This search looks for the biaxial strain in the (001) plane at which the strain normal to the plane of CuAg11Sn4 (Pmm2) comes to 3.059 %, within 0.300 %, using PBE in VASP. Our setup supports runs at -2.4, -1.2, +1.2 and +2.4 % only.

We start at −1.2 % and obtain 1.301 %.

The current result is too low, and a crystal that is stretched in a plane usually gets thinner across it. The next run therefore uses −2.4 % and yields 2.942 %.

This lies within the tolerance of the target, so the search ends here.